Finding the biaxial strain in the (0001) plane that gives Pb2SeS (R-3m) the wanted in-plane stress

To find the biaxial strain in the (0001) plane that brings the in-plane stress of Pb2SeS (R-3m) to 0.481 GPa, within a tolerance of 0.100 GPa, a sequence of PBE calculations was run with VASP 6.6.1. It should be kept in mind that the available settings are limited to -1.5, -0.75, +0.75 and +1.5 %.

The opening run is made at -0.75 % and returns -0.570 GPa.

The result so far was too low, and since more stretching needs more tensile stress, the next run used +0.75 %, which gave 0.550 GPa.

As this result falls within the tolerance around the target of 0.481 GPa, the search stopped at this point.

Exactly 0.481 GPa would, by interpolation between the runs, be attained near +0.658 %.